# A crystal with a set bulk modulus among crystals that contain chlorine

Among 9 crystals that contain chlorine, one with a bulk modulus of 19 GPa, within 2 GPa, is sought. Each candidate gets a separate PBE calculation in GPAW 26.7.0. Earlier calculations give the mean nearest-neighbour distance of each candidate:

| candidate | mean nearest-neighbour distance (Å) |
|---|---|
| BaSrCl4 (Pmmn) | 3.07 |
| Sc2PCl3 (P4/mmm) | 2.54 |
| Li6NiCl8 (Fm-3m) | 2.50 |
| CsPbCl3 (cubic perovskite) | 3.10 |
| Cs5RbCl6 (P2/m) | 3.57 |
| Na3BrCl2 (P-6m2) | 2.89 |
| CsCdCl3 (cubic perovskite) | 2.88 |
| NaLi5CdCl8 (Immm) | 2.62 |
| Sc2PBr2Cl (Pmmm) | 2.62 |

Earlier results for crystals that contain chlorine show that a larger mean nearest-neighbour distance mostly goes with a lower bulk modulus. This guides the choice.

For Sc2PCl3, the first candidate, the bulk modulus comes out as 62 GPa.

This is too high, so the next candidate has a larger mean nearest-neighbour distance: Cs5RbCl6, at 3.57 Å. It gives 15 GPa.

This is too low, so the next candidate has a smaller mean nearest-neighbour distance: BaSrCl4, at 3.07 Å. It gives 32 GPa.

A larger mean nearest-neighbour distance should lower the result, so CsPbCl3 (3.10 Å) follows and gives 22 GPa.

The search closes here. From the results and the rule used to pick candidates, the wanted mean nearest-neighbour distance lies between 3.10 Å and 3.57 Å, and none of the untried crystals has a value in that range. Closest so far: CsPbCl3, with 22 GPa.